# Target formation energy among crystals of space group P4/mmm that contain silver

Goal: a formation energy of -0.1413 eV/atom, within 0.0200 eV/atom, among 10 crystals of space group P4/mmm that contain silver. One candidate per run, calculated with PET-OMAD-S in UPET.

From earlier calculations, the candidates have the following values of volume per atom:

| candidate | volume per atom (Å³) |
|---|---|
| CsAg4Se3 | 24.39 |
| Cu2AgPd | 13.48 |
| Cs2AgBiI6 | 43.76 |
| Sr2AgCBr | 24.33 |
| CdCu2Ag | 14.68 |
| InAg6Pb | 18.53 |
| Ag2PdBr4 | 24.69 |
| AgIr3 | 14.69 |
| LiLaAg2 | 22.92 |
| Ta2Al5Ag | 16.05 |

Among crystals of space group P4/mmm that contain silver, earlier results show that a larger volume per atom mostly goes with a lower formation energy. This guides the choice of candidates.

1. The first candidate is Cu2AgPd, with a formation energy of -0.0314 eV/atom.
2. This is too high, so the next candidate has a larger volume per atom: Ta2Al5Ag, with 16.05 Å³. It gives -0.1300 eV/atom.

With this crystal the target -0.1413 eV/atom is met, and the search ends after two runs.